The pressure at which Sr2HfSnO6 (P4/m) reaches the wanted lattice parameter c

I looked for the pressure at which Sr2HfSnO6 (P4/m) has a lattice parameter c of 4.104 Å, within 0.004 Å. The runs used CHGNet 0.3.0+D3(BJ) in the chgnet package. We can only run it at 0, 4, 8 and 12 GPa.

The first run, at 0 GPa, gave 4.153 Å.
So far the value is too high. Since pressure usually shortens the lattice parameters, the next setting should be 4 GPa. It gives 4.131 Å.
A straight line through the two latest results hits the target near 8.9 GPa. The nearest setting is 8 GPa, and there the result was 4.114 Å.
A linear estimate from the last two runs puts the target near 10.4 GPa. I used 12 GPa, the closest setting available. The result was 4.096 Å.
No setting hits the target. 8 GPa and 12 GPa sit next to each other, and 4.104 Å falls between their results. Neither is close enough. The best is 12 GPa at 4.096 Å. Linear interpolation puts the target at about 10.2 GPa.